For NbS (NiAs type), I look for the pressure that brings the lattice parameter c to 6.5370 Å, with a tolerance of 0.0020 Å. Each run is an LDA calculation in SIESTA 5.4.2. For this question, I am limited to 0, 2.5, 5 and 7.5 GPa.

I begin at 0 GPa, which gives 6.5662 Å.

My result is too high at this point. Since pressure usually shortens the lattice parameters, the next setting should be 5 GPa. It gives 6.5357 Å.

This result lies within the tolerance of the target value, so no further run is needed.